I wanted to know at which pressure the lattice parameter a of Li2TiPbO4 (I-4m2) reaches 4.0894 Å, within 0.0010 Å. I answered this with calculations using PET-OMat-S+D3(BJ) in UPET. The answer has to come from runs at 0, 2, 4 and 6 GPa, as I cannot run at any other setting.

I started at 6 GPa, which gives 4.0613 Å.

So far the value is too low. Since pressure usually shortens the lattice parameters, I moved to 4 GPa, which gives 4.0692 Å.

Taking the last two runs and joining them by a straight line gives about -1.1 GPa for the target. Running 0 GPa, the closest available, gives 4.0889 Å.

This is within the tolerance, so I ended the search here.